For Hf2Se3S (P3m1), the biaxial strain in the (0001) plane was varied to bring the in-plane stress to -2.9 GPa, within 0.3 GPa. Each run was a MACE-MPA-0+D3(BJ) calculation in MACE 0.3.16. The only settings at which runs could be carried out were -2, -1, +1 and +2 %.

The first setting tried was +2 %, and the result was 2.6 GPa.

At this point the value was too high. From physics, more stretching needs more tensile stress. Following this, -1 % was run next and gave -1.4 GPa.

A linear estimate based on the last two runs gave about -2.1 %. The run at the nearest available setting, -2 %, gave -3.0 GPa.

The result was within the tolerance, and the search ended here after three runs.